At which biaxial strain in the (10-10) plane does the volume per atom of PdSb (NiAs type) come to 21.820 Å³, within 0.030 Å³? This is answered by MACE-MPA-0 calculations carried out in MACE. Only 0, +1.5, +3 and +4.5 % are supported as settings for new runs.

Starting at 0 %, the result is 21.147 Å³. It is known that stretching a crystal usually gives it more volume. With the current value too low, +3 % was therefore chosen next, and 21.604 Å³ was obtained. A straight line through the last two runs reaches the target at about +4.4 %. The nearest available setting is +4.5 %, which gives 21.823 Å³. This is within the tolerance, and the search ends.